### Search among crystals that contain phosphorus for a crystal with a prescribed Young's modulus

Among 13 crystals that contain phosphorus, we searched for one with a Young's modulus of 191 GPa, within 5 GPa, calculating one candidate at a time with UPET 0.3.1 at the PET-OMat-S level.

Table entries below give the mean nearest-neighbour distance of each candidate as known from earlier calculations.

| candidate | mean nearest-neighbour distance (Å) |
|---|---|
| GaIn4Sb3P2 (R3m) | 2.6517 |
| Al7Sb3AsP3 (P1) | 2.4637 |
| Li3Be4AgP4 (I4mm) | 2.3441 |
| AlIn2P3 (P3m1) | 2.4722 |
| Al2Ga2PN3 (Cm) | 1.9957 |
| Ga3B2P5 (R3m) | 2.1450 |
| MnPBr (Pca2_1) | 2.3246 |
| In3Bi2P (P3m1) | 2.7701 |
| Al3AsP2 (Cc) | 2.3983 |
| NiMoP2 (P-3m1) | 2.3384 |
| AlGa4P4N (R3m) | 2.2496 |
| AlTlAsP (Cc) | 2.4775 |
| Ga3SbAsP (Imm2) | 2.4953 |

Earlier results for crystals that contain phosphorus show that those with a larger mean nearest-neighbour distance mostly have a lower Young's modulus. This guides the choice among the candidates.

A first calculation for AlTlAsP gives 78 GPa.

Being too low, this led us to a candidate with a smaller mean nearest-neighbour distance, namely Ga3B2P5 (2.1450 Å), for which the calculation gives 157 GPa.

A linear estimate from the last two results places the target near a mean nearest-neighbour distance of 2.0019 Å. The closest remaining candidate is Al2Ga2PN3, with 1.9957 Å. It gives 190 GPa.

As this value agrees with 191 GPa within the tolerance, this is the crystal sought, and the search ends here.